### Finding the strain along [1-100] under uniaxial stress that gives LuAl3O6 (R3) a chosen band gap

At which strain along [1-100] under uniaxial stress does the band gap of LuAl3O6 (R3) reach 5.691 eV, to within 0.008 eV? Calculations with r2SCAN in the unnamed plane-wave code answer this. Before these calculations, each structure was relaxed using PBE. No setting other than -1.6, -0.8, 0, +0.8 and +1.6 % can be run.

Starting at 0 %, the value comes out at 5.657 eV.

The value is below the target. With only one run the direction is unclear, so −0.8 % is tried next, giving 5.687 eV. That is within the tolerance, so the search ends here.